Here we look for the share of In replaced by Sc at which the lattice parameter a of InCuO2 (R-3m) equals 3.283 Å, within 0.005 Å, based on r2SCAN calculations in the unnamed plane-wave code. Runs are available only at the following settings: 0, 33.3, 66.7 and 100 %.

Starting at 100 %, the calculation gives 3.216 Å. A first run at the edge of the range gave too low a value. There is nothing further out to try, so the search moves inward to 33.3 %, which yields 3.282 Å. That is within the tolerance of the target, so the search ends after two runs in total.